**Adjusting the biaxial strain in the (001) plane to reach a wanted density in Mn5Fe5Si2B4 (Cm)**

Problem: at which biaxial strain in the (001) plane does the density of Mn5Fe5Si2B4 (Cm) reach 7.015 g/cm³, within 0.020 g/cm³? We answer this with calculations using PET-OMat-S in UPET 0.3.1. The calculations are limited to the settings -3, -2, -1 and 0 %.

Step 1: run at -1 %. The value is 6.955 g/cm³.
Physics helps here: stretching a crystal usually lowers its density. The current value is too low. So we move to -2 %. Its result is 7.052 g/cm³.
Look at the neighbouring settings -2 % and -1 %. Their results bracket 7.015 g/cm³. Both miss the tolerance. The best available choice is -2 %, at 7.052 g/cm³. Interpolating linearly gives an estimate of about -1.6 %.